## Which biaxial strain in the (0001) plane gives Cd2SeS (R3m) the density we want?

At which biaxial strain in the (0001) plane does the density of Cd2SeS (R3m) reach 5.342 g/cm³, to within 0.008 g/cm³? Calculations with SevenNet-l3i5+D3(BJ) in SevenNet can answer that. The calculations can only be run at a fixed set of settings: -3, -2, -1 and 0 %.

To begin with, a calculation at 0 % yields 5.169 g/cm³. It is well established that stretching a crystal usually lowers its density. Given that the current value is too low, −2 % is the natural next choice, and it yields 5.278 g/cm³. A straight line through the last two runs reaches the target at about −3.2 %. The nearest available setting is −3 %, which gives 5.338 g/cm³. With that, the target of 5.342 g/cm³ is met within the tolerance after three runs.